The question here is which of 9 crystals that contain rubidium has a formation energy of -3.52 eV/atom, within 0.06 eV/atom. I calculated the formation energy for one candidate at a time with SevenNet-l3i5 in SevenNet 0.13.0. Below, each candidate is listed with its mean atomic mass, which is already known.

```
candidate,structure,mean atomic mass (u)
RbAgI2,P-3m1,112
Rb2Sn2O5,P4/mmm,54
Rb2ZnNiCl6,P-3m1,51
RbKCa2F6,Fm-3m,32
Rb2Zr2O5,P4/mmm,48
RbBiO2,R-3m,82
CsRbHfCl6,F-43m,68
Rb2ZnPtCl6,P-3m1,64
RbLaRu2O6,P4/mmm,52
```

Earlier results for crystals that contain rubidium show that those with a higher mean atomic mass mostly have a higher formation energy, and I used this to guide the choice.

I began with CsRbHfCl6, which gave -2.05 eV/atom. The value was too high. Rb2Zr2O5 has a lower mean atomic mass (48 u) and gave -2.63 eV/atom. As the result was above the target, the next candidate needed a lower mean atomic mass. RbKCa2F6, with 32 u, gave -3.50 eV/atom. This crystal is the one that was sought, and the search ended after three runs.